We search 10 films that contain oxygen for an electron affinity of 5.361 eV, within 0.100 eV, running PBE+D3(BJ) in SIESTA on a single candidate at each step. The crystal structures come from a prior relaxation with PBEsol. Earlier calculations give the band gap of each candidate, as listed below.

```
candidate       crystal structure    film  band gap (eV)
MgSn2O5(001)                 Cmcm  10.2 Å           0.95
SnO2(0001)                 P3_121  10.4 Å           1.76
Ba2CaB2O6(100)               C2/m   4.2 Å           2.53
La2S2O(010)                  Pnma   6.1 Å           2.03
LiAlO2(11-20)                R-3m  11.2 Å           3.68
MgZnO2(11-20)                 R3m   9.7 Å           2.04
GaInO3(10-10)            P6_3/mmc  11.5 Å           1.05
ZnSb2O6(001)             P4_2/mnm  14.0 Å           0.67
SiO2(001)                P4_12_12  21.1 Å           4.04
MgZn2CdO4(010)                 Cm   6.6 Å           1.60
```

The choice follows a trend in earlier results for films that contain oxygen: where the band gap is larger, the electron affinity is mostly smaller.

We start with Ba2CaB2O6(100), which gives 0.665 eV.

The result lies below the target. We move to a smaller band gap and take ZnSb2O6(001) (0.67 eV), which yields 6.225 eV.

We next calculate MgSn2O5(001), whose band gap of 0.95 eV lies nearest to the estimate of about 0.96 eV from a straight line through the last two results. It gives 5.434 eV.

The search therefore ends with this crystal as the one sought.